The aim is to find the strain along [11-20] under uniaxial stress at which MgZnO2 (R-3m) has a volume per atom of 9.178 Å³, to within 0.010 Å³. I use LDA in the unnamed code. Runs are available at -1.5, 0, +1.5 and +3 % and at no other settings.

I start at +3 % and obtain 9.308 Å³. The value so far is too high. Since stretching a crystal usually gives it more volume, I moved to +1.5 %, which gives 9.240 Å³. A straight line through the last two runs reaches the target at about +0.1 %. The nearest available setting is 0 %, which gives 9.174 Å³. It matches the target of 9.178 Å³ within the tolerance. Search complete.